# The minimum direct gap of crystals of space group P-4m2: a screening study

Which of 10 crystals of space group P-4m2 has a minimum direct gap of 0.511 eV, within 0.100 eV? The minimum direct gap is calculated with GLLB-SC in GPAW, one candidate at a time. Prior to these calculations, the structures were relaxed with PBE.

Each candidate is listed below with its mean atomic mass, which is already known.

```
candidate    mean atomic mass (u)
Sc2AlInN4                    36.0
HfTiO4                       48.4
ZrHfO4                       55.6
GaAlP2                       39.7
SrCa3Hg2Sn2                 105.8
GeSiC2                       31.2
GaAlAs2                      61.6
HfSnO4                       60.2
Si5Ge6Sn                     57.9
Ga2AsP                       61.3
```

Among crystals of space group P-4m2, those with a higher mean atomic mass have mostly had a smaller minimum direct gap in earlier results, and the search uses this as a guide.

Candidate 1 is GaAlP2, and the result is 2.758 eV.

Too high. Moving to a higher mean atomic mass, the next candidate is Ga2AsP (61.3 u), with a result of 1.506 eV.

The result is too high. The next candidate, GaAlAs2, has a higher mean atomic mass (61.6 u) and gives 1.591 eV.

Against the rule of thumb, GaAlAs2 moved the result away from the target. The mean atomic mass is therefore not the only factor, and the search goes on. Since the value exceeds the target, a crystal with a higher mean atomic mass is chosen next. This is SrCa3Hg2Sn2, at 105.8 u, which gives 0.557 eV.

This lies inside the tolerance, which identifies this crystal as the one sought.